# Finding a crystal with a chosen formation energy among crystals that contain tantalum

Among 9 crystals that contain tantalum, we are looking for one whose formation energy is -0.12 eV/atom, to within 0.02 eV/atom. Each candidate is calculated in turn with r2SCAN in GPAW.

For each candidate, the mean nearest-neighbour distance is already known from earlier calculations. The values are collected in the following table.

```
candidate         mean nearest-neighbour distance (Å)
TaCu5RhMo (Amm2)                                2.574
HfTa2Si6 (C222)                                 2.591
TaNb (CsCl type)                                2.863
TaNbMo6 (P4/mmm)                                2.759
Ta3Nb3Al2 (Pmm2)                                2.626
TaNb5Al4Mo6 (C2)                                2.598
TaMo (R-3m)                                     2.759
ZrTa3C4 (Cmmm)                                  2.240
Hf3TaSi8 (C222)                                 2.596
```

Earlier results for crystals that contain tantalum show that those with a larger mean nearest-neighbour distance mostly have a higher formation energy as well. We use this to guide the choice among the candidates.

Starting with TaNb, we find a formation energy of 0.01 eV/atom. We are too high, which points to a crystal with a smaller mean nearest-neighbour distance. With 2.759 Å, TaMo fits, and it gives -0.11 eV/atom. With that, this crystal meets the target of -0.12 eV/atom, and no further candidates need checking.